Biaxial strain in its plane and the film height of ZrSnSe4 (single layer)

For ZrSnSe4 (single layer), which biaxial strain in its plane gives a film height of 3.17 Å, within 0.01 Å? Each run is a PBEsol calculation in GPAW. The set of possible settings is fixed. It consists of -1, 0, +1 and +2 %.

The first run is at 0 %. It gives 3.20 Å. A second run is needed to find the direction, since the value is too high. At −1 % it gives 3.23 Å.

By a linear estimate the target lies near +1.0 %. The nearest setting available is +1 %. Result: 3.17 Å. The tolerance is met. The search stops here.